Among 11 crystals of four elements, one is sought whose bulk modulus lies within 7.00 GPa of 158.34 GPa. Each candidate is calculated in turn with SevenNet-l3i5+D3(BJ) in SevenNet 0.13.0. Values of volume per atom from earlier calculations are given for all candidates in the table below.

```
candidate    structure  volume per atom (Å³)
ScTa2AlO8           P2                10.967
YAl2InO6          Imm2                10.162
Cs2SI3Br3          R3m                38.447
Y2HfTiO7          Imma                12.413
Al2Ga6TeSe7       P3m1                25.332
Ba2ZrPbO6         I4/m                15.567
MgTi2NiO6           R3                10.248
In6Te2Se3S          Cm                26.927
Bi3SbBr4O4        I4mm                20.438
Na2HfZnO4         C2/m                11.556
BiSb3Te4Se2         Pm                29.872
```

The choice is guided by earlier results for crystals of four elements: in most of them, a larger volume per atom is accompanied by a lower bulk modulus. The first candidate is Bi3SbBr4O4, and its bulk modulus comes out at 37.36 GPa. Since the value lies below the target, YAl2InO6 is chosen for its smaller volume per atom of 10.162 Å³. Its result is 190.74 GPa. Estimate (straight line through the last two results): volume per atom about 12.333 Å³. Nearest remaining: Y2HfTiO7 (12.413 Å³). Result: 186.11 GPa. Above target. Next: Ba2ZrPbO6, larger volume per atom (15.567 Å³). Result: 135.34 GPa. After four runs, the search was stopped. The selection rule, applied to the data collected, places the required volume per atom between 12.413 Å³ and 15.567 Å³. No untried candidate lies within these bounds. Nearest result: Ba2ZrPbO6, with 135.34 GPa.